There are 9 candidates, all crystals of space group Ccce. The goal is a density of 6.06 g/cm³, with a tolerance of 0.07 g/cm³. Calculations use PBE in the unnamed code, one crystal at a time.

For every candidate, the mean atomic mass is already known:

\begin{tabular}{lr}
\hline
candidate & mean atomic mass (u) \\
\hline
PdSn4 & 116.3 \\
Ga4Ag & 77.4 \\
CuSn4 & 107.7 \\
IrSn4 & 133.4 \\
NiSn4 & 106.7 \\
Ga4Au & 95.2 \\
ZnGa4 & 68.9 \\
AuSb4 & 136.8 \\
AuSn4 & 134.4 \\
\hline
\end{tabular}

The choice is guided by earlier results for crystals of space group Ccce. There, a higher mean atomic mass usually means a higher density.

Candidate one is CuSn4. Result: 7.24 g/cm³.

Too high. Ga4Ag, with a lower mean atomic mass of 77.4 u, comes next. It yields 6.60 g/cm³.

The value lies above the target. A candidate with a lower mean atomic mass is needed. ZnGa4, at 68.9 u, gives 6.04 g/cm³.

This crystal fits the requirement. No further candidates are needed.